## GeSnSe2 (R-3m) and the biaxial strain in the (0001) plane needed for a target strain normal to the plane

We look for the biaxial strain in the (0001) plane that brings the strain normal to the plane of GeSnSe2 (R-3m) to 0.471 %, within 0.100 %, using PBEsol+SOC calculations in the unnamed plane-wave code. We can compute the crystal only at -1, -0.5, +0.5 and +1 %.

A first calculation at +0.5 % yields -0.498 %.
The current value is too low. It is known that a crystal that is stretched in a plane usually gets thinner across it, so the search shifts to -1 % and finds 0.960 %.
A straight line through the last two runs reaches the target at about -0.50 %. The nearest available setting is -0.5 %, and it gives 0.474 %.
This result lies close enough to the target of 0.471 %, and the search ends after three runs.

The table that follows brings the runs together in the order in which we performed them.

| strain (%) | normal strain (%) |
|---|---|
| 0.5 | -0.498 |
| -1 | 0.960 |
| -0.5 | 0.474 |